At which strain along [0001] under uniaxial stress does the volume per atom of ZrCu2P2 (P-3m1) come to 14.909 Å³? We accept results within 0.020 Å³. The calculations use PBEsol in Quantum ESPRESSO 7.5. Only the following settings are possible for the runs: -2.4, -1.2, 0, +1.2 and +2.4 %.

We start at -2.4 %. The result is 14.832 Å³. The value so far is too low. We know that stretching a crystal usually gives it more volume. So the next run used 0 %. It gave 14.993 Å³. We draw a straight line through the last two results. It meets the target at about -1.3 %. So we run at -1.2 %, the closest available setting, and get 14.910 Å³. This is within the tolerance of the target, so the search ends.